**Searching among crystals of space group P-42m for a target maximum zone-centre phonon frequency without LO shift**

The question in this part is which of 13 crystals of space group P-42m has a maximum zone-centre phonon frequency without LO shift of 685.6 cm⁻¹, within 20.0 cm⁻¹, where the maximum zone-centre phonon frequency without LO shift is calculated for one candidate at a time with PET-OMat-S in UPET.

Earlier calculations provide the mean nearest-neighbour distance of all the candidates, and these values are collected in the following table.

\begin{tabular}{lr}
\hline
candidate & mean nearest-neighbour distance (Å) \\
\hline
Mg3Cd3P4 & 2.6368 \\
Mg3Cd3Sb4 & 2.9168 \\
Zn3Al5Au4 & 2.6104 \\
Zn3Cd3As4 & 2.6545 \\
AlGa2BN4 & 1.7558 \\
YAlGa2N4 & 1.9910 \\
Al5In3Au4 & 2.6708 \\
Si14GeSn & 2.3904 \\
Cd3Hg3P4 & 2.7302 \\
YAl2GaN4 & 1.9864 \\
Zn5CdP4 & 2.4807 \\
Mg3Cd3As4 & 2.7256 \\
Cd3Cu3P4 & 2.4615 \\
\hline
\end{tabular}

Among crystals of space group P-42m, previous results suggest that when the mean nearest-neighbour distance is larger, the maximum zone-centre phonon frequency without LO shift is mostly lower, so this relation was used to select candidates. Starting with AlGa2BN4, the maximum zone-centre phonon frequency without LO shift comes out as 739.2 cm⁻¹. This is too high, so the next candidate should have a larger mean nearest-neighbour distance: YAl2GaN4, with a mean nearest-neighbour distance of 1.9864 Å, which gives 686.8 cm⁻¹. This is close enough to the target of 685.6 cm⁻¹, so this crystal is the one that was sought, found after two runs.